Which of 13 crystals of three elements has a maximum zone-centre phonon frequency without LO shift of 601 cm⁻¹, to within 30 cm⁻¹? Each candidate is calculated in turn with r2SCAN in the unnamed code. Previously calculated values of the volume per atom are as follows for each candidate.

```
candidate	structure	volume per atom (Å³)
MnNiF6	R-3	11.4
ScBO3	R-3c	10.0
KYS2	R-3m	25.9
YAlN2	P-6m2	14.0
Zn6SeS5	P3m1	20.1
HfWN	P3m1	13.6
Al5Cu3Pt2	P4/mmm	13.6
Ta3VN4	P-6m2	10.3
Li4HN	I4_1/a	9.6
AgBSe2	I-42d	19.1
InBAs2	R3m	20.8
VSiC2	P3m1	10.9
ZnNi2Ge	Heusler	11.8
```

The choice is guided by earlier results for crystals of three elements: in these, the maximum zone-centre phonon frequency without LO shift is mostly lower where the volume per atom is larger. First, ZnNi2Ge is calculated: 219 cm⁻¹. This is too low, so a crystal with a smaller volume per atom is tried next: Li4HN, whose volume per atom is 9.6 Å³. It gives 904 cm⁻¹. Drawing a straight line through the two latest results gives a volume per atom of about 10.6 Å³. Ta3VN4, with 10.3 Å³, is the nearest of those remaining and gives 652 cm⁻¹. This is too high, so a crystal with a larger volume per atom is tried next: MnNiF6, whose volume per atom is 11.4 Å³. It gives 601 cm⁻¹. The search is complete after four runs, as this is the crystal sought.